Which of the crystals of space group R-3m has the wanted mean nearest-neighbour distance?

We have 11 crystals of space group R-3m. We look for one with a mean nearest-neighbour distance of 1.7063 Å, within 0.0400 Å. Each candidate is calculated separately with PBE, using GPAW.

For every candidate we already know the mean atomic mass. The table gives it.

| candidate | mean atomic mass (u) |
|---|---|
| Ta3Nb2Ru3 | 129 |
| ZrMoN2 | 54 |
| Ge2TeSe | 88 |
| HfWC2 | 97 |
| Ni3O2 | 42 |
| SnSiO4 | 35 |
| CaPbF4 | 54 |
| In5Bi | 131 |
| CsBiO2 | 93 |
| AlAuTe2 | 120 |
| Zn4GaHgOs2 | 114 |

For crystals of space group R-3m, earlier results link the two properties: a higher mean atomic mass mostly comes with a larger mean nearest-neighbour distance. This tells us which candidate to try.

The first candidate is Zn4GaHgOs2. Its mean nearest-neighbour distance comes out as 2.6427 Å. The result lies above the target. So we turn to Ni3O2, which has a lower mean atomic mass of 42 u. Its value is 1.7903 Å. The last two results define a straight line. On it, the target falls at a mean atomic mass of about 35 u. SnSiO4 comes closest, with 35 u, and gives 1.7011 Å. Done. SnSiO4 gives 1.7011 Å, which meets the target of 1.7063 Å.